A search among crystals that contain potassium for a given band gap

This search looks among 8 crystals that contain potassium for one with a band gap of 2.201 eV, within 0.080 eV. Candidates are calculated one by one with r2SCAN in GPAW 26.7.0. The crystal structures were relaxed beforehand with another method, PBEsol. The table below gives the mean atomic mass of each candidate, which is already known.

\begin{tabular}{lrr}
\hline
candidate & structure & mean atomic mass (u) \\
\hline
K2PtCl4 & P4/mmm & 59.30 \\
Rb3KNa4Te4 & P-43m & 74.82 \\
CsKMnF6 & F-43m & 37.88 \\
KNa2ScF6 & Fm-3m & 24.40 \\
K2HCl & P4/mmm & 28.66 \\
RbKO & P4/nmm & 46.85 \\
KLiTa2O6 & R3 & 50.39 \\
KLiH2S2 & P-4m2 & 18.70 \\
\hline
\end{tabular}

Among crystals that contain potassium, a higher mean atomic mass mostly goes with a smaller band gap. This follows from earlier results and guides the search.

KLiH2S2 is the first candidate. It gives 3.668 eV. Too high. A crystal with a higher mean atomic mass is next. CsKMnF6 has 37.88 u and gives 3.678 eV. This goes against the rule of thumb. CsKMnF6 moved the result away from the target, so other factors besides the mean atomic mass matter. The search continues. Since the value is too high, we move to a higher mean atomic mass. The candidate is K2PtCl4 (59.30 u), which gives 2.206 eV. This crystal meets the target. The search took three runs.